Calculations with optB86b-vdW in VASP 6.6.1 are carried out at several values of the number of layers until the electron affinity of GaSe (P6_3/mmc) lies within 0.010 eV of 4.269 eV. The geometries were taken from an earlier relaxation with PBE+D3(BJ). Calculations are available at the following settings only: 1, 2, 3 and 4 layers.

The search begins at 2 layers, which gives 4.193 eV. The value falls short of the target. As one run does not reveal the direction, 1 layer is tried next, giving 4.026 eV. The last step went the wrong way, so the next run is at 3 layers, on the other side. It gives 4.267 eV. This falls within the tolerance of the target, so the search ends.